At which strain along [110] under uniaxial stress does the density of AlCuPt2 (P4/mmm) come to 14.17 g/cm³, within 0.01 g/cm³? We answer this with PBE calculations in CP2K 2026.2. Runs are available at -1.5, 0, +1.5 and +3 % and at no other setting.

Our first run uses 0 % and returns 14.09 g/cm³.

It is known that stretching a crystal usually lowers its density. As the present result is too low, the search continues with -1.5 % and finds 14.17 g/cm³. That meets the target of 14.17 g/cm³ within the tolerance, and the search stops after two runs.